# Tuning the lattice parameter c of CaGa4O7 (C2/c) by share of Ga replaced by Al

For CaGa4O7 (C2/c), the share of Ga replaced by Al is sought that gives a lattice parameter c of 5.608 Å, with a tolerance of 0.010 Å. All runs use PBE in CP2K 2026.2. Only the settings 0, 25, 50, 87.5 and 100 % are available for the calculations.

First setting: 87.5 %. Result: 5.517 Å. Below target, direction unknown. Second run at 50 %: 5.601 Å. That lies within the tolerance, and no further runs are needed.